# Protocol: finding a chosen band gap within a set of crystals that contain silicon

This experiment searches 10 crystals that contain silicon for a band gap of 6.10 eV, allowing 0.20 eV either way. Each candidate is calculated separately with LDA, using GPAW. Before these calculations, the crystal structures had been relaxed with PBE.

For every candidate, the mean atomic mass is known in advance:

\begin{tabular}{lr}
\hline
candidate & mean atomic mass (u) \\
\hline
Hf3Si3N8 (Pm) & 52.27 \\
Si2Ge3SnN8 (Pm) & 36.06 \\
HfTiSi2O8 (P1) & 34.21 \\
Cd6SiGeO2 (Imm2) & 80.72 \\
Si2TeO3 (C2) & 38.63 \\
Hf2SiGe (Pmmm) & 114.42 \\
Ti2NbVSi8 (C222) & 38.69 \\
HfTiSiGe (Pmmm) & 81.77 \\
SiO2 (C222\_1) & 20.03 \\
Si3Ge4Sn (P3m1) & 61.69 \\
\hline
\end{tabular}

Earlier results for crystals that contain silicon show that those with a higher mean atomic mass mostly have a smaller band gap. This guides the choice of the next candidate.

The first run is for Ti2NbVSi8 and gives 0.00 eV. The value is too low, so the search turns to a lower mean atomic mass: SiO2, at 20.03 u, gives 6.15 eV. With this the search is complete. This crystal meets the target of 6.10 eV within the tolerance.